The question is which strain along [001] under uniaxial stress gives Zr2Hf3C5 (C2/m) a density of 10.183 g/cm³, allowing 0.009 g/cm³. It is settled by PET-OMat-S calculations in UPET. Calculations are available only at the following settings: -1.6, -0.8, 0, +0.8 and +1.6 %.

Starting at 0 % yields 10.140 g/cm³. So far the result is too low, and stretching a crystal usually lowers its density. The search therefore moves to -1.6 %, which gives 10.227 g/cm³. The last two runs, joined by a straight line, point to roughly -0.79 %. -0.8 % is the closest setting available and yields 10.183 g/cm³. Here the result is close enough to 10.183 g/cm³ to fall within the tolerance, which ends the search.